Task: find the shear strain between [1-100] and [11-20] at which the minimum direct gap of Al2SbP (R3m) reaches 0.217 eV, within 0.009 eV. Calculations use PBE in VASP. Results can be obtained only for 0, +1.2, +2.4 and +3.6 %.

Start at +3.6 %. Result: 0.156 eV. The first run used a setting at the end of the range. Its result was too low. Only settings on one side remain. The next run uses +1.2 %. It gives 0.273 eV. A linear estimate puts the target near +2.3 %. The run at +2.4 %, the nearest available, gives 0.216 eV. The result is close enough to 0.217 eV. The search ends here, after three runs.